Problem: find the biaxial strain in the (001) plane for which the mean nearest-neighbour distance of NaGa2AgTe4 (I-4) is 2.7053 Å, within 0.0005 Å. Method: calculations with HSE06, carried out in the unnamed code. Runs are possible at -2.25, -1.5, -0.75 and 0 % and at no other setting.

Starting at -2.25 %, we obtain 2.6960 Å. It is known that stretching a crystal usually moves its atoms apart. Since the value so far is too low, this points the search toward -0.75 %, and that setting gives 2.7023 Å. From a straight line through the two latest points, the target should be near -0.04 %. At 0 %, the nearest possible setting, we get 2.7055 Å. This meets the target of 2.7053 Å within the tolerance, and the search ends.